Using PBEsol in the unnamed code, I looked for the share of La replaced by Lu at which the volume per atom of La2Zr2O7 (Fd-3m) equals 14.08 Å³ to within 0.07 Å³. The settings available to me were limited to 0, 25, 50, 75 and 100 %.

My first run, at 75 %, gives 12.97 Å³. That is too low, and one run does not tell me which way to go, so I tried 100 % next. It gives 12.59 Å³. The linear estimate from the last two runs is about 2 %. The nearest setting I can use is 0 %, which gives 14.07 Å³. Since this is within the tolerance, there was no need for another run.

The following table collects each of the runs mentioned so far, from first to last.

```
share replaced (%)  volume per atom (Å³)
75                                 12.97
100                                12.59
0                                  14.07
```